Using r2SCAN in VASP 6.6.1, we search for the biaxial strain in the (0001) plane that brings the mean nearest-neighbour distance of ZrVN2 (P3m1) to 2.1529 Å, accepting any result within 0.0020 Å. The setup allows runs at -1, 0, +1 and +2 % only, and nothing in between.

The search begins at 0 %, with a result of 2.1593 Å.

Our current value was too high. Physics helps here: stretching a crystal usually moves its atoms apart. That fixes the side of the next setting, -1 %, and the run there gave 2.1492 Å.

Settings -1 % and 0 % sit next to each other and their results enclose the target of 2.1529 Å. Neither is close enough to count. The nearer one is -1 %, which gave 2.1492 Å. Drawing a straight line between the two results, the target would be met at roughly -0.6 %.